For SnSiO4 (Pmn2_1), the biaxial strain in the (100) plane is sought at which the electronic permittivity comes to 4.10, with a tolerance of 0.01. Each run uses PBEsol as implemented in VASP 6.6.1. The available runs are restricted to the settings -0.75, 0, +0.75 and +1.5 %.

The search starts at -0.75 %, where the result is 4.05.

Because the initial run was made at the extreme setting and its value was too low, the search could continue in one direction only. At +0.75 % the value is 4.10.

With this result the target of 4.10 is met within the tolerance, and the search ends.